**Which of the crystals that contain indium has the wanted longitudinal speed of sound**

Among 10 crystals that contain indium, we look for one with a longitudinal speed of sound within 0.2 km/s of 4.9 km/s. Calculations with PET-OMat-S+D3(BJ) in UPET 0.3.1 are run for one candidate at a time.

For each candidate the volume per atom is already known from earlier calculations:

| candidate | structure | volume per atom (Å³) |
|---|---|---|
| GaInBiAs | R3m | 30.29 |
| Sc5InN6 | P4/mmm | 11.49 |
| YSc2InN4 | P2/m | 12.39 |
| In5As3P2 | C2 | 27.32 |
| Sc2Ga3InN6 | P3m1 | 10.64 |
| In2AsP | R3m | 27.05 |
| AlInBN3 | P2_1 | 9.92 |
| GaIn5P6 | P3m1 | 24.66 |
| Ga5InSb6 | P3m1 | 29.86 |
| InAlSb2 | P-4m2 | 31.92 |

Earlier results for crystals that contain indium show that those with a larger volume per atom mostly have a lower longitudinal speed of sound. This guides the choice.

1. First, In5As3P2 is calculated. The result is 4.3 km/s.
2. Since the value is too low, we choose GaIn5P6, whose volume per atom is smaller, at 24.66 Å³. Its result is 4.9 km/s.

This is the crystal we were looking for, so the search ends here.